The aim was to identify the pressure at which Al2SiO5 (P-1) has a lattice parameter c of 7.8562 Å, within 0.0030 Å. To this end, PBEsol calculations were carried out with VASP. The available settings are restricted to 0, 1.5, 3 and 4.5 GPa.

A first run at 4.5 GPa gave 7.8179 Å. The value obtained so far was too low. Since pressure usually shortens the lattice parameters, the search moved to 1.5 GPa, which gave 7.8567 Å. This result agrees with the target within the tolerance, so that no further runs were required. Interpolation between the runs places a value of exactly 7.8562 Å at about 1.54 GPa.